Question: at which biaxial strain in the (001) plane does the band gap of CaO (rock salt) reach 3.576 eV, within 0.009 eV? Calculations with PBE in GPAW answer it. The set of possible settings is fixed. It consists of 0, +1.2, +2.4 and +3.6 %.

The search begins at 0 %, with a result of 3.693 eV. A value that is too high at an end setting leaves one direction open. The search takes that direction. +2.4 % gives 3.572 eV. The target was 3.576 eV. This result is within the tolerance, so the search ends.